For ThLaW2B8 (Amm2), the volume per atom depends on the biaxial strain in the (001) plane. Runs with r2SCAN+D3(BJ)-ATM+SOC in the unnamed code find the biaxial strain in the (001) plane that gives 11.631 Å³, within 0.030 Å³. Calculations can be done at -1.5, -0.75, 0, +0.75 and +1.5 % and at no other setting.

The search starts at 0 %. The result is 11.375 Å³. Result so far: too low. From physics, stretching a crystal usually gives it more volume. The search therefore continues with +1.5 %, which gives 11.632 Å³. This matches 11.631 Å³ within the tolerance. The search stops after two runs. An interpolation between runs gives about +1.494 % for exactly 11.631 Å³.